In this example, the question is which of 10 crystals that contain calcium has a density of states near the Fermi level of 0.427 states/eV per atom, within 0.010 states/eV per atom. We calculate the density of states near the Fermi level for one candidate at a time, using PW91 in FLEUR MaX-R8.1. The structures used here were relaxed beforehand with a different method, PBEsol. We already know the mean atomic mass of all candidates. It is listed below.

```
candidate  structure  mean atomic mass (u)
Ca2Ge       P6_3/mmc                  50.9
CaSi2           R-3m                  32.1
Ca2Ga3Pb3      P-4m2                 113.9
CaCuO2        P4/mmm                  33.9
CaPt5         P6/mmm                 169.2
CaGe            Cmcm                  56.4
CaNb2PbO6     P4/mmm                  52.9
Ca2CuO3         Immm                  31.9
CaSi2       I4_1/amd                  32.1
Ca2Sn3Pb3      P-4m2                 132.2
```

Earlier results for crystals that contain calcium show that those with a higher mean atomic mass mostly have a higher density of states near the Fermi level. We can use this to guide the choice.

As a first try, CaNb2PbO6 gives 0.329 states/eV per atom. This is too low, so a crystal with a higher mean atomic mass is taken next: CaGe, with 56.4 u. It gives 0.424 states/eV per atom. That value is close enough to the target of 0.427 states/eV per atom, and this crystal is the one the search was after. It took two runs.